Selecting one of the crystals that contain antimony by its effective hole mass

Which of 9 crystals that contain antimony reaches an effective hole mass of 0.803 mₑ, within 0.030 mₑ? To answer this, I computed the effective hole mass of one candidate at a time with r2SCAN+rVV10 in VASP 6.6.1. The crystal structures were relaxed beforehand with r2SCAN. The band gap of every candidate is known from earlier calculations and is given in the following table.

| candidate | band gap (eV) |
|---|---|
| Sr3Sb4 (Fdd2) | 0.484 |
| In6SbAsP4 (C222) | 0.442 |
| K2NbSbO6 (Amm2) | 1.228 |
| Sr4Sb2O (I4/mmm) | 1.295 |
| NaCdSb (P4/nmm) | 0.428 |
| AlGa5Sb6 (P3m1) | 0.478 |
| TlSbO3 (R-3) | 2.895 |
| Bi2Sb2Te4SeS (Cm) | 0.654 |
| LiSbS3 (R3c) | 0.691 |

Within crystals that contain antimony, earlier calculations show that the effective hole mass mostly rises together with the band gap, such that a larger band gap means a larger effective hole mass. The search followed this trend.

The search opened with Sr3Sb4, which yielded 0.760 mₑ.

With the result too low, I selected Bi2Sb2Te4SeS, which has a larger band gap of 0.654 eV. It yielded 0.417 mₑ.

The result for Bi2Sb2Te4SeS moved away from the target, contrary to the rule of thumb, so the band gap is evidently not all that matters. I continued the search nonetheless. With the result too low, I selected K2NbSbO6, which has a larger band gap of 1.228 eV. It yielded 1.260 mₑ.

A linear estimate from the last two results places the target near a band gap of 0.917 eV. The nearest remaining candidate is LiSbS3, with 0.691 eV, which gave 0.795 mₑ.

This matches the target of 0.803 mₑ within the tolerance, so the search ended here after four runs.